**Crystals that contain sulfur screened by bulk modulus**

Starting from 15 crystals that contain sulfur, candidates were calculated one by one with PBE+D3(BJ) in VASP to find one with a bulk modulus of 28.6 GPa, within 1.0 GPa. Values of the volume per atom were available from earlier calculations for all candidates. They are collected in the table below.

```
candidate     structure  volume per atom (Å³)
Hf4SeS7            P3m1                 21.91
ZrHfSn2Se4S4       C2/m                 23.61
ZrHfS4            P-3m1                 21.64
MoS2               R-3m                 16.85
GeSeS            P6_3mc                 20.81
GaIn3Se2S2         P3m1                 26.50
AlPTe2S2             C2                 28.45
Ga2SeS             P3m1                 22.87
NbS2          CdI2 type                 18.22
In2SeS             P3m1                 27.70
HfSeS             P-3m1                 22.83
Sb2TeSeS           P2/m                 27.06
HfSnS4            P-3m1                 22.03
Ga2S3             P-3m1                 18.92
TiSnS4             P3m1                 20.65
```

For crystals that contain sulfur, earlier results indicated that the bulk modulus is mostly lower where the volume per atom is larger. This was used to pick candidates. The search began with Ga2SeS, whose bulk modulus came out as 33.3 GPa. The result was above the target, and the next candidate was chosen with a larger volume per atom. This was ZrHfSn2Se4S4 (23.61 Å³), which gave 35.5 GPa. ZrHfSn2Se4S4 did not follow the rule of thumb, and its result lay further from the target. The volume per atom was thus not all that counted, and the search went on. Being too high, this pointed to a crystal with a larger volume per atom. The choice was GaIn3Se2S2, with 26.50 Å³, and it gave 29.0 GPa. The value was within the tolerance, so this crystal was taken as the result of the search.